Finding the biaxial strain in the (0001) plane that gives Ti2AlC (P6_3/mmc) a chosen strain normal to the plane

The question is at which biaxial strain in the (0001) plane the strain normal to the plane of Ti2AlC (P6_3/mmc) reaches 0.85 %. A tolerance of 0.09 % is allowed. Calculations with SevenNet-l3i5 in SevenNet answer it. We can run the calculation at -1.5, -0.75, +0.75 and +1.5 %, and at no other setting.

First run: at +0.75 %, the value is -0.45 %. The value so far is too low. We know that a crystal that is stretched in a plane usually gets thinner across it. The next setting is therefore -0.75 %. It gives 0.44 %.

The linear estimate from the last two runs is about -1.44 %. We run the nearest setting, -1.5 %. The result is 0.87 %. This matches the target of 0.85 % within the tolerance. The search ends after three runs.